### Dependence of the volume per atom of HgCdTe2 (R3m) on the strain along [0001] under uniaxial stress

For HgCdTe2 (R3m), the strain along [0001] under uniaxial stress is varied until the calculated volume per atom equals 34.6 Å³ within 0.1 Å³. All runs use PBEsol in GPAW 26.7.0. Calculations are available only at the settings 0, +1.5, +3 and +4.5 %.

Starting at +4.5 %, the calculation produces 34.9 Å³.

At this stage the value was too high. It is known that stretching a crystal usually gives it more volume. The search therefore turned to +3 %, and the result was 34.6 Å³. That result is within the tolerance, and the search is complete after two runs.